## Biaxial strain in the (001) plane and the volume per atom of PdH12C12N2Cl4 (P-1)

Target: a volume per atom of 11.84 Å³ ± 0.01 Å³ for PdH12C12N2Cl4 (P-1), by adjusting the biaxial strain in the (001) plane. Calculations: HSE06+D3, VASP 6.6.1. Runs are restricted to -1, -0.5, 0, +0.5 and +1 %, and no other settings can be requested.

A first run at 0 % yields 11.76 Å³.

The current result is too low, and stretching a crystal usually gives it more volume. The search therefore moves to +1 % and obtains 11.84 Å³. This matches the target of 11.84 Å³ within tolerance. The search stops after two runs.